## Search among films with (0001) faces for a crystal with a given surface energy

Which of 10 films with (0001) faces has a surface energy of 1.1 J/m², within 0.1 J/m²? I calculate the surface energy candidate by candidate with PET-OMat-S+D3(BJ) in UPET.

The table below lists the mean nearest-neighbour distance of each candidate, taken from earlier calculations.

| candidate | crystal structure | film | mean nearest-neighbour distance (Å) |
|---|---|---|---|
| Gd2O3(0001) | P-3m1 | 17.5 Å | 2.314 |
| Lu2O3(0001) | P-3m1 | 11.5 Å | 2.211 |
| Ge3N4(0001) | P6_3/m | 4.6 Å | 1.798 |
| Sc2O3(0001) | P-3m1 | 22.2 Å | 2.108 |
| Al2O3(0001) | R-3c | 13.0 Å | 1.819 |
| CaMg2Bi2(0001) | P-3m1 | 7.6 Å | 2.915 |
| Si3N4(0001) | P6_3/m | 5.8 Å | 1.665 |
| Rh2O3(0001) | R-3c | 7.0 Å | 1.971 |
| B6As(0001) | R-3m | 7.9 Å | 1.745 |
| LaCl3(0001) | P6_3/m | 8.7 Å | 2.804 |

For films with (0001) faces, earlier results show the mean nearest-neighbour distance and the surface energy mostly moving in opposite directions: a larger mean nearest-neighbour distance, a lower surface energy. I choose the candidates with this in mind. Run 1: CaMg2Bi2(0001), with a surface energy of 0.7 J/m². The value is below the target. I move to LaCl3(0001), whose mean nearest-neighbour distance is smaller (2.804 Å), and obtain 0.5 J/m². For LaCl3(0001), the value went the wrong way, contrary to the rule of thumb, so the mean nearest-neighbour distance does not decide everything. I go on. Since the result falls short of the target, I choose Gd2O3(0001), with a smaller mean nearest-neighbour distance of 2.314 Å. It yields 1.1 J/m². This is the crystal sought. The search is complete.